The question was at which share of N replaced by P the lattice parameter c of ZrN (NiAs type) comes to 5.660 Å, within 0.020 Å. We answered it with PET-MAD-S 1.6 calculations in UPET 0.3.1. No setting other than 0, 5.56, 12.5 and 25 % is accessible to the calculations.

The first run, at 25 %, gave 5.904 Å. The search began at an extreme setting. That run gave a value above the target. All remaining candidates therefore lie on one side. The next run, at 5.56 %, gives 5.618 Å. Since the results at 5.56 % and 25 % bracket the target, we next ran at 12.5 %, which lies between them, and obtained 5.671 Å. This meets the tolerance. In total, the search required three runs.